Locating a desired value of effective hole mass among crystals that contain aluminium

The question is which of 9 crystals that contain aluminium has an effective hole mass of 0.432 mₑ, within 0.020 mₑ. The effective hole mass is calculated with LDA in SIESTA, one candidate at a time. The underlying structures are those obtained from an earlier relaxation with PBEsol.

Values of the band gap from earlier calculations are available for all candidates and are given in the table.

```
candidate     structure  band gap (eV)
Al2BN3           P6_3mc          4.285
Al3Ga2SbAs4       I-4m2          0.837
AlP            wurtzite          1.813
AlInP2             P3m1          1.353
AlN            wurtzite          4.395
AlGaInP3           P3m1          1.002
Al3GaInAs2P3         Pm          0.960
Al5As4P           I-4m2          1.375
AlBi3O6              R3          2.142
```

In earlier results for crystals that contain aluminium, the band gap and the effective hole mass mostly rise together, and this relation guided which candidate came next.

The initial candidate, Al5As4P, has a calculated effective hole mass of 0.248 mₑ.

The result lies below the target, and the search moves to a larger band gap. For AlBi3O6 (2.142 eV) the calculation yields 1.550 mₑ.

Too high a value calls for a smaller band gap, so AlP, with 1.813 eV, follows and gives 0.442 mₑ.

Its result meets the target of 0.432 mₑ within the tolerance, which identifies it as the crystal sought.